Among 11 crystals that contain arsenic, we search for one whose minimum optical phonon frequency is 62 cm⁻¹ within 3 cm⁻¹. The candidates are calculated one by one with PET-OMat-S, using UPET. For each candidate, the bulk modulus from earlier calculations is listed here.

| candidate | structure | bulk modulus (GPa) |
|---|---|---|
| AlIn6Sb5As2 | R3m | 40.5 |
| Ba3Cu2As4 | C2/m | 38.2 |
| CoRhBiAs | P3m1 | 121.9 |
| GaAs | Pa-3 | 56.1 |
| Hf4As4C | I4/mmm | 84.7 |
| Al2InAsP2 | I-4m2 | 69.5 |
| GaB2Sb2As | Imm2 | 82.2 |
| LiZnFe2As2 | Pmma | 95.2 |
| KEuPt2As2 | P-3m1 | 50.5 |
| Sr2ZnAsP | Cmc2_1 | 43.7 |
| BaCoNiAs2 | I-4m2 | 63.8 |

To choose among the candidates, we relied on a trend seen in earlier results for crystals that contain arsenic: a higher bulk modulus mostly comes with a higher minimum optical phonon frequency. The search begins with GaB2Sb2As. Its minimum optical phonon frequency is 89 cm⁻¹. To bring the value down, we take GaAs, which has a lower bulk modulus (56.1 GPa). This gives 62 cm⁻¹. That matches the target of 62 cm⁻¹, and the search stops after two runs.